At which strain along [100] under uniaxial stress does the mean nearest-neighbour distance of TaVCN (Pmm2) come to 2.137 Å, within 0.001 Å? We answer this with r2SCAN calculations in the unnamed code. Calculations are available only at -1.5, -0.75, 0, +0.75 and +1.5 %.

Starting at 0 %, we obtain 2.148 Å. It is known that stretching a crystal usually moves its atoms apart. As the result was too high, the search moved to -1.5 % and obtained 2.137 Å. This result lies within the tolerance, which ends the search after two runs.